The aim is to find which of 15 crystals of three elements has an effective hole mass of 0.90 mₑ, within 0.06 mₑ. The effective hole mass is calculated for one candidate at a time with PBEsol in GPAW 26.7.0.

Earlier calculations provide the band gap of each candidate, as listed below.

\begin{tabular}{lr}
\hline
candidate & band gap (eV) \\
\hline
Zn6Te5S (P31m) & 1.07 \\
Au3SbS3 (R3c) & 0.76 \\
B4AsP3 (I-42m) & 1.08 \\
Sr2TiO4 (I4/mmm) & 2.00 \\
HfSnO4 (P-42\_1m) & 2.60 \\
HfSO (P2\_13) & 2.72 \\
NaLi7Se4 (P-43m) & 2.92 \\
SrCN2 (R-3m) & 3.18 \\
Si4SnC5 (I-4) & 1.53 \\
ZnCd4Te5 (Cm) & 0.74 \\
BSbO4 (I4\_1/amd) & 1.65 \\
Li2P2C (I4/mmm) & 0.94 \\
Au4PF (P-43m) & 0.36 \\
GaBP2 (P-4m2) & 0.36 \\
Al4SbAs3 (Amm2) & 0.73 \\
\hline
\end{tabular}

For crystals of three elements, earlier results show that a larger band gap mostly goes with a larger effective hole mass, and the choice of candidates followed this trend.

1. For the first candidate, HfSO, the result is 0.59 mₑ.
2. Since the value is too low, the next candidate is SrCN2, with a larger band gap of 3.18 eV. Its result is 0.88 mₑ.

This crystal is therefore the one the search was looking for.